Looking for the strain along [001] under uniaxial stress that puts the volume per atom of RuB2 (Pmmn) at 9.015 Å³ to within 0.008 Å³, using r2SCAN calculations in the unnamed code. The available settings are limited to -1, 0, +1 and +2 %, and the answer must be sought among these.

Run 1 at 0 % gives 8.964 Å³. With the value too low and knowing that stretching a crystal usually gives it more volume, we step over to +1 %. That run gives 9.018 Å³. That matches 9.015 Å³ within the tolerance. Search finished. Between the runs, interpolation gives about +0.94 % for exactly 9.015 Å³.